### Determination of the biaxial strain in the (10-10) plane that yields a target density in ZnHgSe2 (P3m1)

We determine the biaxial strain in the (10-10) plane at which the density of ZnHgSe2 (P3m1) reaches 6.98 g/cm³ to within 0.01 g/cm³, using LDA calculations performed with CP2K. In the present work, only the settings -1.6, -0.8, 0, +0.8 and +1.6 % were accessible to calculation.

We begin at 0 %, which gives 7.09 g/cm³.

The current value is too high. As stretching a crystal usually lowers its density, the appropriate next setting is +1.6 %, for which the calculation returned 6.98 g/cm³. This falls within the tolerance, and the search is accordingly concluded.